We look for the biaxial strain in the (001) plane at which Al2B3N5 (C2) has a density of 3.36 g/cm³. A deviation of up to 0.01 g/cm³ is accepted. Each run is a PBEsol calculation with VASP. Only the settings -3, -1.5, 0, +1.5 and +3 % are available for runs.

At −1.5 %, the first calculation gives 3.52 g/cm³. The last result is too high. The relevant physics is that stretching a crystal usually lowers its density. 0 % lies on the side this suggests. Its result is 3.45 g/cm³. A linear estimate from the last two points puts the target near +1.9 %. We run +1.5 %, the closest setting. It gives 3.38 g/cm³. The last change helped but did not reach the target. We go further, to +3 %, and get 3.31 g/cm³. None of the available settings hits the target of 3.36 g/cm³. It sits between the results for the adjacent settings +1.5 % and +3 %. Both are outside the tolerance. Of the two, +1.5 % is closer, with 3.38 g/cm³. Linear interpolation reaches the target at about +1.9 %.